The band gap of crystals that contain gallium and the search for a target value

Among 15 crystals that contain gallium, we search for one with a band gap of 1.679 eV within 0.070 eV, calculating each candidate separately with PBEsol+D3(BJ) in Quantum ESPRESSO 7.5. All structures used here had first been relaxed with r2SCAN. Below, the table lists the mean atomic mass of each candidate, which is already known.

```json
[
  {"candidate": "GaAlAs2", "structure": "P-3m1", "mean atomic mass (u)": 61.64},
  {"candidate": "Ga3AlAs4", "structure": "P-43m", "mean atomic mass (u)": 66.98},
  {"candidate": "GaN", "structure": "rock salt", "mean atomic mass (u)": 41.87},
  {"candidate": "Al2GaInN4", "structure": "Pm", "mean atomic mass (u)": 36.82},
  {"candidate": "Ga3InP4", "structure": "P3m1", "mean atomic mass (u)": 55.99},
  {"candidate": "Ga2AsN", "structure": "R3m", "mean atomic mass (u)": 57.09},
  {"candidate": "GaIn2Te2Se", "structure": "Immm", "mean atomic mass (u)": 105.59},
  {"candidate": "Al3Ga2Sb4As", "structure": "Imm2", "mean atomic mass (u)": 78.24},
  {"candidate": "GaAs", "structure": "wurtzite", "mean atomic mass (u)": 72.32},
  {"candidate": "Al3Ga2AsP4", "structure": "Imm2", "mean atomic mass (u)": 41.92},
  {"candidate": "AlGaIn2As4", "structure": "P-42m", "mean atomic mass (u)": 78.25},
  {"candidate": "GaSb", "structure": "I-4m2", "mean atomic mass (u)": 95.74},
  {"candidate": "Ga2SbAs", "structure": "P3m1", "mean atomic mass (u)": 84.03},
  {"candidate": "GaN", "structure": "zinc blende", "mean atomic mass (u)": 41.87},
  {"candidate": "Ga3InAs2P2", "structure": "Cm", "mean atomic mass (u)": 66.97}
]
```

For crystals that contain gallium, earlier results show that a higher mean atomic mass mostly goes with a smaller band gap, and the choice of candidates followed this trend.

For the first candidate, Ga2AsN, the result is 0.000 eV. Because this is too low, we move to a lower mean atomic mass and calculate Al2GaInN4, whose mean atomic mass is 36.82 u. This gives 1.683 eV. This is within the tolerance, and the search ended after two runs with this crystal.